This section asks which share of Te replaced by S gives ZnTe (zinc blende) a mean nearest-neighbour distance of 2.328 Å, within 0.020 Å. Each run is a PBE+U+D3(BJ) calculation in the unnamed plane-wave code. Runs can be carried out at 0, 25, 50, 75 and 100 % but not in between or beyond these settings.

At 25 %, the starting point, the result is 2.484 Å. Since the result is too high and the direction is not yet known, a second run at 75 % is needed. It yields 2.392 Å. That moved toward the target without reaching it, so the next run goes further, to 100 %, and gives 2.334 Å. That is within the tolerance, so the search stops here.